Searching crystals that contain scandium for a target formation energy

Our goal is a formation energy of −0.69 eV/atom, within 0.10 eV/atom, among 14 crystals that contain scandium. We run PBE in CP2K on one candidate at a time. From earlier calculations we already know the volume per atom of every candidate. The values are collected here:

| candidate | structure | volume per atom (Å³) |
|---|---|---|
| Sc4InN5 | Immm | 11.848 |
| ScAlBi2 | R-3m | 27.553 |
| YSc3AlN5 | Cm | 11.674 |
| Sc2TaNbN4O2 | Amm2 | 16.451 |
| Sc2GaN3 | P-3m1 | 10.946 |
| ScAlGa2Se6 | R3 | 22.831 |
| LuScAlGaO6 | Cm | 11.542 |
| Ba2ScTaO6 | P4/mmm | 14.360 |
| LuScOs4 | P6_3mc | 17.029 |
| Y2ScInN4 | R3m | 13.555 |
| Sc4HgPb | P-6m2 | 23.282 |
| ScAlGaInS6 | R3 | 20.058 |
| Sc2BiSbTe4Se2 | Pm | 32.485 |
| ScNbSn2O6 | P4/mmm | 13.616 |

Among crystals that contain scandium, a larger volume per atom mostly goes with a higher formation energy, according to earlier results. That helps us decide which candidate to try. The search begins with ScAlGaInS6. Its formation energy is −1.02 eV/atom. Too low. We pick Sc4HgPb, whose volume per atom is larger at 23.282 Å³, and obtain −0.36 eV/atom. A linear estimate from the last two results points to a volume per atom of roughly 21.670 Å³. The closest candidate left is ScAlGa2Se6, at 22.831 Å³, which gives −0.78 eV/atom. ScAlGa2Se6 meets the target with −0.78 eV/atom, after three runs.